Screening crystals that contain zirconium for a target density

This entry searches 14 crystals that contain zirconium for one with a density of 10.0 g/cm³, within 0.3 g/cm³. Each candidate is calculated in turn with PET-MAD-S 1.6 in UPET 0.3.1. Below is the mean atomic mass of each candidate, known beforehand.

| candidate | mean atomic mass (u) |
|---|---|
| Zr3HfRe8 (P3m1) | 161.8 |
| Zr3Hf3C2N4 (Amm2) | 74.1 |
| Ba2ZrTiO6 (Fm-3m) | 51.0 |
| ZrNbPb2O6 (Fm-3m) | 69.5 |
| ZrHf5C2N4 (C2/m) | 88.6 |
| ScZrN2 (R-3m) | 41.0 |
| ZrS2 (fluorite) | 51.8 |
| ZrNb2CN2 (I4/mmm) | 52.8 |
| Zr2TiN3 (P-3m1) | 45.4 |
| ZrHf2Nb2N5 (I4mm) | 70.4 |
| Zr4ZnGeC2 (P-6m2) | 65.9 |
| ZrTi3O8 (I-42m) | 30.2 |
| Zr3W3Sb2 (R32) | 133.6 |
| Zr3HfSi8 (Cm) | 56.4 |

As a guide, earlier results show that crystals that contain zirconium with a higher mean atomic mass mostly have a higher density.

The first candidate is Zr4ZnGeC2, and its density comes out as 6.5 g/cm³. Too low. Moving to a higher mean atomic mass, the next choice is Zr3W3Sb2 (133.6 u), which yields 11.7 g/cm³. To bring the value down, a crystal with a lower mean atomic mass is needed. Zr3Hf3C2N4, with a mean atomic mass of 74.1 u, gives 10.1 g/cm³. Zr3Hf3C2N4 meets the target with 10.1 g/cm³, after three runs in all.